## Minimum direct gap of GaAlN2 (P-4m2) as a function of biaxial strain in the (001) plane

Target: a minimum direct gap of 2.65 eV (within 0.01 eV) for GaAlN2 (P-4m2). The biaxial strain in the (001) plane is varied and each setting is calculated with PBE in Quantum ESPRESSO. The answer is limited to the computed settings, which are -2, -1, 0, +1 and +2 %.

First run: +1 %, giving 2.60 eV. The value lies below the target, and a probe at +2 % follows to find the direction. It returns 2.56 eV. A straight line through the last two runs reaches the target at about -0.2 %. The nearest available setting, 0 %, gives 2.65 eV. This value is close enough to 2.65 eV, so no further runs are needed. Total: three runs.